This section seeks the strain along [111] under uniaxial stress for which ZnO (zinc blende) attains a mean nearest-neighbour distance of 1.9736 Å, allowing a deviation of 0.0006 Å. The mean nearest-neighbour distance is calculated with Tersoff using LAMMPS 22 Jul 2025. Runs were possible at -3, -1.5, 0, +1.5 and +3 % only, and the discussion below is confined to these settings.

The search begins at +1.5 %, where the result is 1.9723 Å.

At +3 %, the calculation gives 1.9737 Å. This setting was selected because the preceding value was too low and because stretching a crystal usually moves its atoms apart.

This is sufficiently close to the target value of 1.9736 Å, and the search ends here.